Crystals with the wurtzite structure: which one has the wanted band gap

We look for a band gap of 3.63 eV, within 0.20 eV, among 15 crystals with the wurtzite structure. One crystal is calculated at a time. The method is PBEsol, and the program is FLEUR. The crystal structures were relaxed with PBE before these calculations.

The mean atomic masses of all candidates are known in advance. They are shown below.

```
candidate  mean atomic mass (u)
CdSe                      95.69
InSb                     118.29
BeO                       12.51
LiI                       66.92
BeTe                      68.31
HgTe                     164.09
AlSb                      74.37
InN                       64.41
BeS                       20.54
HfS                      105.28
CuCl                      49.50
NbN                       53.46
CuBr                      71.72
HfN                       96.25
ZnS                       48.72
```

Among crystals with the wurtzite structure, a higher mean atomic mass usually goes with a smaller band gap. The search uses this to pick the next candidate. First, NbN is calculated. It gives 0.00 eV. This is too low. So a crystal with a lower mean atomic mass is next: BeO, with 12.51 u. It gives 7.28 eV. From a straight line through the last two results, the mean atomic mass should be about 33.04 u. BeS, with 20.54 u, is the nearest one left. It gives 3.53 eV. The result is within the tolerance of the target. This crystal is the answer, found after three runs.